## Search over biaxial strain in the (001) plane for a target density of Mg3Ru2 (P4_132)

This search looked for the biaxial strain in the (001) plane that brought the density of Mg3Ru2 (P4_132) to 5.39 g/cm³, within 0.01 g/cm³, using PBE calculations in VASP. Runs were possible only at -1, -0.5, 0, +0.5 and +1 %.

At 0 %, the first result was 5.44 g/cm³.

The last value was too high. The next setting, +1 %, was taken from the side indicated by the fact that stretching a crystal usually lowers its density, and the run gave 5.39 g/cm³. That value was close enough to 5.39 g/cm³, and the search stopped there, having taken two runs.